A maximum zone-centre phonon frequency without LO shift of 113.1 cm⁻¹, within 20.0 cm⁻¹, is wanted from one of 14 crystals of space group P-3m1. Calculations with PET-MAD-S 1.6 in UPET test the candidates one after another. From earlier calculations, the candidates have these bulk moduli:

| candidate | bulk modulus (GPa) |
|---|---|
| Ta5MoC6 | 263.09 |
| AuSn2Bi | 65.48 |
| Zr3C2 | 118.57 |
| Ag3Bi2AsSe6 | 60.32 |
| Nb4Ru2CN | 231.16 |
| MgPb2S3 | 61.83 |
| SrCaCu2P2 | 70.02 |
| KTlI2 | 13.13 |
| La2CdPd4Pb | 80.76 |
| YGa2N3 | 209.47 |
| CsTlI2 | 12.25 |
| Rb2LiRhF6 | 29.73 |
| Zr6CN5 | 212.18 |
| V3WP4 | 187.52 |

In crystals of space group P-3m1, a higher bulk modulus tends to come with a higher maximum zone-centre phonon frequency without LO shift. Earlier results show this, and it steers the next pick.

The first candidate is Ta5MoC6. Its maximum zone-centre phonon frequency without LO shift comes out as 630.3 cm⁻¹.

The value is too high. Next comes Ag3Bi2AsSe6, whose bulk modulus is lower, at 60.32 GPa. It gives 187.8 cm⁻¹.

Assuming a straight line through the last two results, the target lies at a bulk modulus of about 26.09 GPa. We pick Rb2LiRhF6, whose bulk modulus of 29.73 GPa is closest, and get 564.2 cm⁻¹.

Rb2LiRhF6 breaks the rule, since its result moved away from the target. The bulk modulus alone does not decide. We continue. Since the value is too high, the next candidate has a lower bulk modulus. That is CsTlI2, with 12.25 GPa. Its result is 70.5 cm⁻¹.

The last two results, joined by a straight line, point to a bulk modulus of about 13.76 GPa. Nearest among the remaining crystals is KTlI2, with 13.13 GPa. Its result is 117.8 cm⁻¹.

So this crystal is the one. The search took five runs.